### Selecting among crystals that contain sulfur by minimum direct gap

This part of the data set looks for a crystal among 11 crystals that contain sulfur whose minimum direct gap is 1.42 eV, to within 0.07 eV. Candidates are calculated one after the other with LAK in VASP 6.6.1. The crystal structures used here had already been relaxed with r2SCAN before these calculations were run.

The table below gives the mean atomic mass of each candidate, which was already known before the search began.

```json
[
  {"candidate": "SnPb4Se3S2", "structure": "R-3m", "mean atomic mass (u)": 124.9},
  {"candidate": "Cd2TeS", "structure": "R3m", "mean atomic mass (u)": 96.1},
  {"candidate": "In4TeSe2S", "structure": "Fmm2", "mean atomic mass (u)": 97.1},
  {"candidate": "Cu2GePbS4", "structure": "I-4", "mean atomic mass (u)": 66.9},
  {"candidate": "HgPb2S3", "structure": "Immm", "mean atomic mass (u)": 118.5},
  {"candidate": "Cd3SeS2", "structure": "P-3m1", "mean atomic mass (u)": 80.1},
  {"candidate": "Li2GePbS4", "structure": "I-42m", "mean atomic mass (u)": 52.7},
  {"candidate": "MgZnCd2S4", "structure": "R3m", "mean atomic mass (u)": 55.3},
  {"candidate": "Sn4Se5S3", "structure": "Cm", "mean atomic mass (u)": 80.5},
  {"candidate": "MgCdS2", "structure": "R-3m", "mean atomic mass (u)": 50.2},
  {"candidate": "Pb2TeS", "structure": "R-3m", "mean atomic mass (u)": 143.5}
]
```

Among crystals that contain sulfur, earlier results indicate that a higher mean atomic mass mostly goes with a smaller minimum direct gap, so the search was steered by the mean atomic mass of each candidate.

A first calculation, for Li2GePbS4, returns 3.02 eV. The result is too high. A crystal with a higher mean atomic mass is chosen next, namely HgPb2S3, with 118.5 u, and the calculation gives 1.49 eV. This crystal is therefore the one the search was looking for, found after two runs.